Target: a maximum zone-centre phonon frequency without LO shift of 706.09 cm⁻¹, within 10.00 cm⁻¹, for one of 9 crystals of three elements. Calculations are done one at a time with PBE+D3(BJ) in GPAW. Earlier calculations give the mean nearest-neighbour distance of each candidate:

| candidate | structure | mean nearest-neighbour distance (Å) |
|---|---|---|
| HfSeS | P-3m1 | 2.61 |
| Cd2AsI | R3m | 2.67 |
| In3AsP2 | I-4m2 | 2.57 |
| Cd2AsCl | R3m | 2.61 |
| NbBiC2 | R3m | 2.12 |
| Mo2TeS3 | P3m1 | 2.46 |
| Bi2Te2Se | R3m | 3.02 |
| SnPbO2 | P4/nmm | 2.29 |
| Cd2AsBr | R3m | 2.64 |

Among crystals of three elements, a larger mean nearest-neighbour distance mostly goes with a lower maximum zone-centre phonon frequency without LO shift, according to earlier results. The choice follows this.

1. The first calculation, for Cd2AsCl, gives 196.72 cm⁻¹.
2. To bring the value up, SnPbO2 is chosen (mean nearest-neighbour distance 2.29 Å, smaller). Result: 484.49 cm⁻¹.
3. The result is below target. Next comes NbBiC2, whose mean nearest-neighbour distance is smaller at 2.12 Å, and it gives 703.92 cm⁻¹.

That matches. Search done after three runs.